Searching crystals of space group R3m for a target elastic constant C13

An elastic constant C13 of 18 GPa is wanted, within 2 GPa. The candidates are 11 crystals of space group R3m. Each is calculated in turn, with PBEsol in GPAW 26.7.0.

For each candidate, mean nearest-neighbour distance has already been calculated. The results are given in the table.

```
candidate	mean nearest-neighbour distance (Å)
SiSnC2	1.9509
GaBSbAs	2.2235
MnCdTeSe	2.6183
TaSiC2	1.9585
InBAsP	2.1412
MgPbTeSe	2.9070
BeGeAsP	2.2376
Na2Li2TeSe	2.8183
Cd2PI	2.5850
Al2AsP	2.3948
ZnSiCS	2.0342
```

For crystals of space group R3m, earlier results indicate that a larger mean nearest-neighbour distance mostly goes with a lower elastic constant C13. The candidates are chosen with this in mind. The first choice is MnCdTeSe, with a result of 32 GPa. Too high a value is found. Next comes Na2Li2TeSe, whose mean nearest-neighbour distance is larger, at 2.8183 Å. The result is 19 GPa. This crystal is accordingly the one looked for, and no further crystals are examined.